Question: which biaxial strain in the (010) plane brings the minimum direct gap of Cs2Pb2Br5Cl (Fmm2) to 1.59 eV, within 0.01 eV? We use PBEsol calculations in Quantum ESPRESSO 7.5 to find out. Only the settings -2.4, -1.6, -0.8 and 0 % can be used for the runs.

Run 1 is at 0 %. We get 1.69 eV.

The first setting was at the edge of the range. Its result is too high. The remaining settings all lie on one side of it. Next comes -1.6 %, which gives 1.59 eV. The result is within the tolerance. The search is done.